**Biaxial strain in the (100) plane required for a given volume per atom of TiCo2Ni (P4/mmm)**

This entry determines the biaxial strain in the (100) plane at which the volume per atom of TiCo2Ni (P4/mmm) reaches 11.31 Å³, within 0.01 Å³, using PBEsol calculations in SIESTA. Of all possible settings, only -1.6, -0.8, 0, +0.8 and +1.6 % are covered by calculations.

The search begins at 0 %, with a result of 11.16 Å³. The value so far is too low. Since stretching a crystal usually gives it more volume, the next setting is +1.6 %, on the side this points to. It gives 11.31 Å³. With 11.31 Å³ at +1.6 %, the 11.31 Å³ target is reached after two runs.